# Finding the share of K replaced by Li that gives K (bcc) a chosen density of states near the Fermi level

Suppose we need the density of states near the Fermi level of K (bcc) to be 0.53 states/eV per atom, to within 0.01 states/eV per atom. At which share of K replaced by Li does that happen? Calculations with SCAN in GPAW 26.7.0 can tell us. In this tutorial, the only settings we can run are 0, 25, 50, 75 and 100 %.

To begin, a run at 25 % yields 0.65 states/eV per atom. That is too high. With only one run, we do not yet know which way to go, so a second run is made at 0 %. It gives 0.73 states/eV per atom.

That moved away from the target. We therefore switch to the other side and try 50 %, which gives 0.59 states/eV per atom. Next, we draw a straight line through the last two points. It meets the target near 71 %, so we run at 75 %, the closest setting, and get 0.54 states/eV per atom. This result is close enough to the target of 0.53 states/eV per atom, and the search stops here after four runs.